For MgCd2AsP (P3m1), the strain along [11-20] under uniaxial stress is varied until the maximum zone-centre phonon frequency without LO shift is within 0.2 cm⁻¹ of 202.3 cm⁻¹. The runs use MACE-MPA-0 in MACE 0.3.16. The available settings are limited to 0, +1.2, +2.4 and +3.6 %.

The initial run is at +3.6 %. It gives 217.6 cm⁻¹. The first run used the setting at one end of the range. Its value was too high. Only settings on one side are left, so +2.4 % is next. It gives 205.8 cm⁻¹. Moving further in the same direction to 0 % gives 201.6 cm⁻¹. Since the results at 0 % and +2.4 % bracket the target, +1.2 % is chosen next and gives 202.2 cm⁻¹. This run is within the tolerance. No further settings are tried.